**Finding the pressure that gives TaNbW2 (F-43m) a set lattice parameter a**

Task: find the pressure at which the lattice parameter a of TaNbW2 (F-43m) reaches 6.3615 Å within 0.0050 Å, using PBEsol calculations in GPAW. The search is restricted to the settings 0, 3, 6 and 12 GPa.

First, at 0 GPa, the result is 6.4090 Å.

Because pressure usually shortens the lattice parameters, a value that is too high calls for 6 GPa. Result: 6.3616 Å.

This matches 6.3615 Å within the tolerance. The search ends after two runs.